To identify which of 15 crystals that contain strontium has a density of states near the Fermi level of 0.414 states/eV per atom, within 0.008 states/eV per atom, candidates are calculated singly with r2SCAN in the unnamed plane-wave code. Prior to these calculations, the structures were relaxed with PBEsol.

Each candidate is listed below with its mean atomic mass, which is already known.

```json
[
  {"candidate": "Sr2TiFeO6 (P4/mmm)", "mean atomic mass (u)": 37.49},
  {"candidate": "SrCaRu2O6 (I-42m)", "mean atomic mass (u)": 42.58},
  {"candidate": "Sr2TiNbO6 (P4/mmm)", "mean atomic mass (u)": 41.20},
  {"candidate": "Sr3Fe2O5 (Immm)", "mean atomic mass (u)": 45.45},
  {"candidate": "Sr2RuGeO6 (I4/m)", "mean atomic mass (u)": 44.49},
  {"candidate": "SrMnTeO (Cmcm)", "mean atomic mass (u)": 71.54},
  {"candidate": "Sr2RhO4 (I4/mmm)", "mean atomic mass (u)": 48.88},
  {"candidate": "Sr2HfRuO6 (I4/m)", "mean atomic mass (u)": 55.08},
  {"candidate": "SrZrNi4P4 (C2/m)", "mean atomic mass (u)": 53.75},
  {"candidate": "SrCoTeO (Cmcm)", "mean atomic mass (u)": 72.54},
  {"candidate": "Sr2CrO4 (I4/mmm)", "mean atomic mass (u)": 41.60},
  {"candidate": "Sr2TiTaO6 (P4/mmm)", "mean atomic mass (u)": 50.01},
  {"candidate": "SrHgF3 (R3c)", "mean atomic mass (u)": 69.04},
  {"candidate": "SrZnGaPt (R3m)", "mean atomic mass (u)": 104.45},
  {"candidate": "SrFeTeO (Cmcm)", "mean atomic mass (u)": 71.77}
]
```

In earlier results for crystals that contain strontium, the density of states near the Fermi level is mostly higher when the mean atomic mass is higher. This relation is used to select the next candidate.

For Sr2RuGeO6, the first candidate, the density of states near the Fermi level comes out as 0.300 states/eV per atom. The result is too low. The next candidate, SrHgF3, has a higher mean atomic mass (69.04 u) and gives 0.371 states/eV per atom. With the result too low, the search turns to a higher mean atomic mass. SrCoTeO, with 72.54 u, gives 0.398 states/eV per atom. Since the value falls short of the target, a crystal with a higher mean atomic mass is chosen next. This is SrZnGaPt, at 104.45 u, which gives 0.412 states/eV per atom. This matches the target within the tolerance, so this crystal is the one sought.